You vary the strain along [11-20] under uniaxial stress for AlBPN (P3m1) until its uniaxial stress comes to -3.582 GPa within 0.300 GPa. The calculations run in VASP 6.6.1 with PBE. Only the settings -1, -0.5, +0.5 and +1 % are available for runs.

A first calculation at +1 % gives 3.286 GPa. The current value is too high. From physics we know that more stretching needs more tensile stress, so -0.5 % is the sensible next choice. It yields -1.705 GPa. Drawing a straight line through the last two results puts the target near -1.06 %. The run at -1 %, the nearest setting, gives -3.460 GPa. With this result the search is complete.